For GaN (zinc blende), the electron affinity depends on the thickness of a film with (110) faces. This search finds the thickness of a film with (110) faces that gives an electron affinity of 4.115 eV, within 0.004 eV. The calculations are done with WC in SIESTA. PBEsol was used for an earlier relaxation of the crystal structures. Calculations are restricted to the settings 4.9, 8.1, 11.3 and 14.6 Å.

The starting setting is 14.6 Å. The calculated value there is 4.098 eV. An extreme setting was used first. Its result is too low. This leaves the settings on one side only. The workflow selects 8.1 Å from them and obtains 4.112 eV. The target of 4.115 eV is reached within the tolerance. The search stops after two runs.